### The biaxial strain in the (100) plane at which Ga3In5Te8 (C2) reaches a given density

At what biaxial strain in the (100) plane does the density of Ga3In5Te8 (C2) come to 6.461 g/cm³, within 0.010 g/cm³? This is answered by calculations with PBEsol, carried out in GPAW 26.7.0. Calculations exist at -0.8, 0, +0.8 and +1.6 %. Settings in between were not run.

The first run, at 0 %, gives 6.380 g/cm³.
So far the value is too low. It is known that stretching a crystal usually lowers its density. This points to −0.8 % as the next setting, and the run there gives 6.459 g/cm³.
Since this falls within the tolerance, the search is complete.